Our target is a minimum direct gap of 1.42 eV for MgZn2O3 (R3), within 0.01 eV. We vary the pressure and calculate each setting with PBEsol in CP2K 2026.2. We restrict the search to 0, 5, 10 and 15 GPa, since these are the only settings at which a run is possible.

We start with 0 GPa and obtain 1.27 eV. Our first choice is the setting at one end of the range, and the result is too low. Only one side is left to search. We continue with 10 GPa, which gives 1.42 eV. The result matches 1.42 eV within the tolerance, which ends the search.